Finding the pressure at which Zn2TeSe (P-4m2) reaches a target lattice parameter a

To find the pressure that brings the lattice parameter a of Zn2TeSe (P-4m2) to 4.0935 Å (tolerance 0.0080 Å), we ran a series of LDA calculations in CP2K. Only the settings 0, 2, 4 and 6 GPa are accessible in the present set of runs.

Starting from 0 GPa, we obtain 4.1147 Å. At this stage the result was too high. It is known that pressure usually shortens the lattice parameters, so 2 GPa was chosen next, giving 4.0747 Å. Neither 0 GPa nor 2 GPa, which are neighbouring settings, gives a result within the tolerance, although the target of 4.0935 Å lies between their values. The closest result is that of 2 GPa, namely 4.0747 Å. A linear estimate between the two points gives about 1.1 GPa.